### Finding a crystal with a set lattice parameter a among crystals with the rock-salt structure

The search covers 11 crystals with the rock-salt structure. Target: a lattice parameter a of 5.47 Å, within 0.07 Å. Each candidate is calculated in turn, with PBE+D4 in GPAW 26.7.0.

For every candidate, the mean atomic mass is already known:

```
candidate,mean atomic mass (u)
HgS,116.3
ScAs,59.9
SnSb,120.2
ZrS,61.6
HoSe,122.0
SnSe,98.8
AlCl,31.2
CoO,37.5
MgO,20.2
SrO,51.8
MnS,43.5
```

For crystals with the rock-salt structure, mean atomic mass and lattice parameter a tend to rise together. Earlier results show a higher mean atomic mass mostly paired with a larger lattice parameter a. This steers the choice. The search starts with CoO. The result is 4.22 Å. That is too low. The next candidate has a higher mean atomic mass: HgS, at 116.3 u. It gives 5.50 Å. This is the crystal sought. The search ends.